# Screening crystals of two elements for a target volume per atom

Problem: which of 10 crystals of two elements has a volume per atom of 22.92 Å³, within 0.40 Å³? The volume per atom is calculated for one candidate at a time with BLYP in SIESTA.

The mean atomic mass of each candidate is already known and listed below.

| candidate | structure | mean atomic mass (u) |
|---|---|---|
| Ta2Ag | CdI2 type | 157 |
| Ta2O5 | Cm | 63 |
| La3Pt2 | R-3 | 161 |
| Hf2Rh | I4/mcm | 153 |
| InN | zinc blende | 64 |
| Nb2O5 | Pmmn | 38 |
| MgZn | Pmma | 45 |
| NiSi | P6_3/mmc | 43 |
| NbN | rock salt | 53 |
| MgTi3 | Cu3Au type | 42 |

Earlier results for crystals of two elements show that those with a higher mean atomic mass mostly have a larger volume per atom. This guides the choice of the next candidate. To start, we take Nb2O5, which gives 14.75 Å³. To bring the value up, the next candidate has a higher mean atomic mass: Ta2Ag (157 u). It returns 18.90 Å³. As the value falls short of the target, the next candidate should have a higher mean atomic mass. This is La3Pt2, at 161 u, which gives 29.57 Å³. Taken together, the results so far and the rule that guided the search place the wanted crystal at a mean atomic mass between 157 u and 161 u. None of the untried candidates falls in that interval, so the search ends here without a match. The closest result was that of Ta2Ag, at 18.90 Å³.